The question is which of 11 crystals of space group R3m has a minimum optical phonon frequency of 166.77 cm⁻¹, within 3.00 cm⁻¹. The minimum optical phonon frequency is calculated for one candidate at a time with PET-MAD-S 1.6 in UPET. From earlier calculations, the bulk modulus of each candidate is already known:

| candidate | bulk modulus (GPa) |
|---|---|
| GaBSbAs | 81 |
| Al3Ga4Sb3As4 | 58 |
| MgPbAsP | 47 |
| LuCuPF | 106 |
| NbMoCN | 275 |
| Y2PdPtBi2 | 91 |
| SiSn3C | 45 |
| TaSi8SnC10 | 200 |
| In2TeC | 56 |
| CoPdSeO | 142 |
| Ga3InSb2P2 | 58 |

In crystals of space group R3m, the bulk modulus and minimum optical phonon frequency have tended to move together in earlier results: a higher bulk modulus mostly means a higher minimum optical phonon frequency. That guides the search. The first candidate, Y2PdPtBi2, gives 59.07 cm⁻¹. This is too low. Going to a higher bulk modulus leads to NbMoCN, at 275 GPa, which gives 165.60 cm⁻¹. So this is the one, and the search ends after two runs.